The task is to find, among 12 films that contain silicon, a crystal whose work function is 4.888 eV, within 0.040 eV. Each candidate is calculated in turn with PBEsol as implemented in VASP. Earlier calculations provide the mean nearest-neighbour distance for every candidate. These values are collected below.

```
candidate	crystal structure	film	mean nearest-neighbour distance (Å)
SrYAl4Si4(11-20)	–	8 Å, Y at the surface	2.5962
W2MoSi6(110)	Fmmm	3.9 Å	2.3844
Co2NiSi6(11-20)	P-3m1	5.6 Å	2.2826
PtIrSi2(100)	Pmn2_1	5.3 Å	2.3506
PdPtSi(100)	C2/m	6.5 Å	2.3956
Mg6SiGe2(001)	Immm	6.7 Å	2.7214
CaSi2(11-20)	CdI2 type	7.7 Å	2.6309
Ni2Si(001)	Pnma	10.5 Å	2.2879
Zr2Pt6Si3Ge(100)	–	7 Å, Zr at the surface	2.4743
HfPdSi(010)	Pnma	5.8 Å	2.5210
TiMoSi3Ge(100)	C2	4.1 Å	2.5213
MoSiO4(100)	Cmmm	9.5 Å	1.8194
```

Among films that contain silicon, a larger mean nearest-neighbour distance has mostly gone together with a smaller work function in earlier results, and the choice of candidates is guided by this.

The search begins with CaSi2(11-20). Its work function is 3.908 eV.

Since the result is too low, the next candidate should have a smaller mean nearest-neighbour distance. We choose Ni2Si(001), with 2.2879 Å, and obtain 4.595 eV.

The result lies below the target. Moving to a smaller mean nearest-neighbour distance, we calculate Co2NiSi6(11-20) (mean nearest-neighbour distance 2.2826 Å) and find 4.896 eV.

This crystal matches the target of 4.888 eV within the tolerance and is the one that was looked for.